Target: a density of 5.7 g/cm³ ± 0.1 g/cm³ for CaZn2Sb2 (P-3m1). Runs with PBE in GPAW vary the pressure until the target is met. Runs are possible only at 0, 2, 4 and 6 GPa.

Starting at 0 GPa, the calculation returns 5.3 g/cm³. Because pressure raises the density, a value that is too low calls for a step toward 4 GPa. That run yields 5.7 g/cm³. This meets the target of 5.7 g/cm³ within the tolerance, and the search stops.